Biaxial strain in the (001) plane as a control on the density of MnFe7 (P2/m)

Using MEAM in LAMMPS 22 Jul 2025, we searched for the biaxial strain in the (001) plane giving a density of 7.805 g/cm³ for MnFe7 (P2/m), to within 0.020 g/cm³. The available runs covered 0, +1, +2 and +3 % and no other settings.

The search began at 0 %, with a result of 7.847 g/cm³. +2 % came next and gave 7.648 g/cm³. It was chosen because the value had been too high and stretching a crystal usually lowers its density. The results at 0 % and +2 % bracketed the target. A run at +1 %, between the two, gave 7.747 g/cm³. No setting met the tolerance. The target of 7.805 g/cm³ lay between the results for 0 % and +1 %, which are neighbouring settings, but neither was close enough. The closest was 0 %, at 7.847 g/cm³, and a straight line between the two results reached the target at about +0.4 %.